At which strain along [001] under uniaxial stress does the minimum direct gap of BaZr2PbO6 (Pmm2) reach 3.509 eV, to within 0.004 eV? Calculations with PBEsol in Quantum ESPRESSO 7.5 are used to find out. Calculations can be run only at the following settings: -1.6, -0.8, 0, +0.8 and +1.6 %.

A first calculation at +1.6 % yields 3.591 eV. With the first setting already at the limit of the range and its result too high, every remaining candidate lies on one side. Next in line is +0.8 %, with a result of 3.564 eV. The last two points, joined by a straight line, reach the target at about -0.83 %. The closest available setting, -0.8 %, gives 3.524 eV. A straight line through the last two runs reaches the target at about -1.40 %. The nearest available setting is -1.6 %, which gives 3.510 eV. Since this is close enough to 3.509 eV, the search ends at this point.